# Setting the minimum direct gap of ScAl2BiO6 (I-42m) by adjusting the pressure

The task is to find the pressure at which ScAl2BiO6 (I-42m) has a minimum direct gap of 2.459 eV, to within 0.006 eV. The minimum direct gap is calculated with PBE in CP2K 2026.2. Only the settings 0, 2, 4 and 8 GPa are available for the runs, so the answer has to be one of these.

A first run is made at 0 GPa, and it gives 2.393 eV. Next comes 2 GPa, which gives 2.426 eV. It is chosen because the first run, made at the extreme setting, gave a value that was too low, so only settings on the opposite side are left to try. The linear estimate from the last two runs is about 4.0 GPa. The closest setting we can use is 4 GPa, and there the result is 2.457 eV. This meets the target of 2.459 eV within the tolerance, and the search ends.

For reference, all runs from this solution are collected here in the order they were carried out.

```
pressure (GPa),minimum direct gap (eV)
0,2.393
2,2.426
4,2.457
```